## Finding the pressure at which ThRh2 (P6_3/mmc) reaches a target density

The density of ThRh2 (P6_3/mmc) is to be brought to 13.40 g/cm³, within 0.02 g/cm³, by choosing the pressure. The calculations use the unnamed code with PBEsol. Calculations can be done at 0, 1.5, 3, 4.5 and 6 GPa and at no other setting.

At 0 GPa, the first run gives 13.17 g/cm³. It is known that pressure raises the density. With the current value too low, the search continues at 3 GPa, which yields 13.40 g/cm³. This is within the tolerance, and the search ends.